This search goes through 11 crystals that contain indium looking for an effective electron mass of 0.35 mₑ (tolerance 0.02 mₑ). Each candidate is calculated on its own, using PBE in VASP 6.6.1.

From earlier calculations we already know the band gap for every candidate. Here they are:

| candidate | band gap (eV) |
|---|---|
| Ga3In5O12 (P1) | 1.087 |
| Sc8GaInN10 (P-1) | 0.589 |
| Al3In3WO12 (R3) | 2.627 |
| LuYIn2O6 (I-42m) | 1.849 |
| Al2GaInAs2P2 (P3m1) | 0.739 |
| NaMn2InS4 (I-42m) | 1.558 |
| Y2AlInN4 (Cm) | 1.374 |
| ScAlGa2In2N6 (Cm) | 1.195 |
| Sc3AlIn2N6 (C2/m) | 1.592 |
| Ga3In2P5 (Cm) | 0.942 |
| YScAlIn2N5 (Imm2) | 1.505 |

Among crystals that contain indium, a larger band gap mostly goes with a larger effective electron mass in earlier results. We use that to guide the choice. Run 1 is LuYIn2O6, and the effective electron mass comes out as 0.30 mₑ. Too low, so we chose Al3In3WO12, with a larger band gap of 2.627 eV. It gives 0.34 mₑ. That matches 0.35 mₑ within the tolerance, so this is our crystal.